The task is to find a crystal with an effective electron mass of 1.11 mₑ, within 0.02 mₑ. There are 10 crystals that contain oxygen to choose from. We calculate them one by one with LDA in VASP 6.6.1. The structures used here come from an earlier relaxation with rVV10. The minimum direct gap of every candidate is known from earlier calculations. Here they are.

```
candidate   structure  minimum direct gap (eV)
GeSnO2         Cmc2_1                      2.0
MgGeSn2O4          Pm                      2.0
SnPbO2         Cmc2_1                      1.6
ZnGeO2         P4/nmm                      2.0
MgGeO2         P4/nmm                      2.1
WMo3O12            Pm                      2.3
GePbO2         P4/nmm                      1.4
HfGe3Sn2O9       P4mm                      2.1
SrSnO2         Cmc2_1                      0.9
HfTi2Ge3O9       P4mm                      2.5
```

We choose the next candidate with a rule from earlier results. For crystals that contain oxygen, the effective electron mass is mostly larger when the minimum direct gap is larger.

First we calculate SnPbO2. Its effective electron mass is 0.27 mₑ. The result is too low. A crystal with a larger minimum direct gap should help. We choose HfTi2Ge3O9, at 2.5 eV, and get 1.11 mₑ. This crystal meets the target of 1.11 mₑ. The search ends after two runs.